Identification of a crystal with a prescribed mean nearest-neighbour distance among crystals that contain oxygen

Which of 10 crystals that contain oxygen has a mean nearest-neighbour distance of 1.721 Å, within 0.020 Å, is examined here with PET-OMat-S in UPET, the mean nearest-neighbour distance being calculated for one candidate at a time.

Known values of the mean atomic mass for the candidates are collected in the following table.

<table>
<tr><th>candidate</th><th>structure</th><th>mean atomic mass (u)</th></tr>
<tr><td>Lu2WMoO8</td><td>Immm</td><td>63</td></tr>
<tr><td>BaSrTi2O6</td><td>P4/mmm</td><td>42</td></tr>
<tr><td>CrMoO6</td><td>Pmm2</td><td>30</td></tr>
<tr><td>HfTi2VO8</td><td>P2</td><td>38</td></tr>
<tr><td>ZnCdW2O8</td><td>P2</td><td>56</td></tr>
<tr><td>BiPO4</td><td>Pbcn</td><td>51</td></tr>
<tr><td>CaSnO3</td><td>cubic perovskite</td><td>41</td></tr>
<tr><td>GdB3O6</td><td>C2/c</td><td>29</td></tr>
<tr><td>ZrHf3O8</td><td>P-43m</td><td>63</td></tr>
<tr><td>LaLuO3</td><td>cubic perovskite</td><td>72</td></tr>
</table>

For crystals that contain oxygen, it is known from earlier results that the mean nearest-neighbour distance is mostly larger where the mean atomic mass is higher. This relation served as a guide in the search.

1. The first candidate is LaLuO3, for which a mean nearest-neighbour distance of 2.286 Å is obtained.
2. The result lies above the target. Accordingly, HfTi2VO8, whose mean atomic mass of 38 u is lower, is calculated next and gives 1.936 Å.
3. This result is too high, so a crystal with a lower mean atomic mass is taken next: GdB3O6, with a mean atomic mass of 29 u. It gives 1.477 Å.
4. A straight-line estimate through the latest two results gives a mean atomic mass of about 34 u. Of the candidates not yet calculated, CrMoO6 lies nearest, at 30 u, and yields 1.730 Å.

This crystal is therefore the one that was sought, and the search was concluded after four runs.